Al6CuAg (P4/mmm): setting the volume per atom by biaxial strain in the (001) plane

This section looks for the biaxial strain in the (001) plane that brings the volume per atom of Al6CuAg (P4/mmm) to 15.530 Å³ within 0.020 Å³. Each run is an LDA calculation in VASP 6.6.1. The settings we are able to run are -0.8, 0, +0.8 and +1.6 %, and no others.

We start at 0 % and get 15.239 Å³.

A value that is too low has to be corrected, and because stretching a crystal usually gives it more volume, the correction means going to +1.6 %. That run gives 15.536 Å³. This value is close enough to the target, and we stop after two runs.